Here is how I searched 14 crystals of three elements for a density of 13.149 g/cm³, within 0.400 g/cm³. The runs used r2SCAN in GPAW, one candidate at a time. These are the known mean atomic masses of the candidates:

```
candidate                  mean atomic mass (u)
SnSeS (Cc)                                76.58
SiGeO4 (P-42_1m)                          27.45
KAgCl2 (P-3m1)                            54.47
KSnI3 (cubic perovskite)                 107.70
Hf2TlC (P6_3/mmc)                        143.34
HfPbS3 (cubic perovskite)                 96.37
ZnHgS2 (R3m)                              82.52
Ta4AlC3 (P6_3/mmc)                        98.35
Zr2W3Si4 (C2/m)                           94.03
Mg3ZnSe4 (P4/mmm)                         56.77
LiAlSe2 (Pna2_1)                          47.97
MnPtSb (half-Heusler)                    123.93
HfNbGe2 (R-3m)                           104.16
Ca2AuN (R3m)                              72.78
```

The choice follows a trend seen for crystals of three elements: where the mean atomic mass is higher, the density is mostly higher too. First up was Zr2W3Si4. The result was 9.842 g/cm³. The value was too low, so the next candidate needed a higher mean atomic mass. MnPtSb has 123.93 u. Its result was 10.283 g/cm³. That is too low, so I picked a crystal with a higher mean atomic mass: Hf2TlC, at 143.34 u. It gave 13.396 g/cm³. That matches 13.149 g/cm³ within the tolerance. This is the one. It took three runs.